The question for Cd2SeS (P3m1) is at which biaxial strain in the (0001) plane its density reaches 5.320 g/cm³, within 0.008 g/cm³. We answer it with Stillinger-Weber calculations in LAMMPS 22 Jul 2025. We can run the calculations at 0, +0.75, +1.5 and +2.25 % and at no other settings.

Our first run is at +0.75 %. It comes out at 5.258 g/cm³. So far the result is too low. We know that stretching a crystal usually lowers its density, so that points to 0 % as the next setting. It gives 5.316 g/cm³. Good enough: it is inside the tolerance band around 5.320 g/cm³, so no further runs are needed.